Searching crystals that contain antimony for a wanted band gap

The task is to pick, from 10 crystals that contain antimony, one with a band gap of 1.59 eV, allowing 0.03 eV either way. The band gap of each candidate is calculated with PBE in Quantum ESPRESSO 7.5, one at a time. Earlier calculations already give the formation energy of each candidate, as listed in the following table.

| candidate | structure | formation energy (eV/atom) |
|---|---|---|
| Cs2Mg2BiSb | P4mm | -0.54 |
| GeSnSb2Te5 | Cm | -0.11 |
| HgSbSe2 | P3m1 | -0.01 |
| GaInSb2 | Pmc2_1 | -0.12 |
| Al2Ga3Sb2As3 | I-4m2 | -0.27 |
| LiNbAgSbO6 | R3 | -1.69 |
| Zr6BiSb | P-6m2 | -0.29 |
| Al2Ga2Sb3As | Pm | -0.21 |
| Si3Pb3Sb8 | Pm | 0.22 |
| Al5SbAs3P | R3m | -0.42 |

To choose among the candidates, we relied on a trend seen in earlier results for crystals that contain antimony: a higher formation energy mostly goes with a smaller band gap.

We start with HgSbSe2. Its band gap is 0.00 eV.

We need to bring the value up, so the next crystal should have a lower formation energy. We pick LiNbAgSbO6 (-1.69 eV/atom) and get 1.57 eV.

This crystal fulfils the target of 1.59 eV. It is the one we were looking for, found after two runs.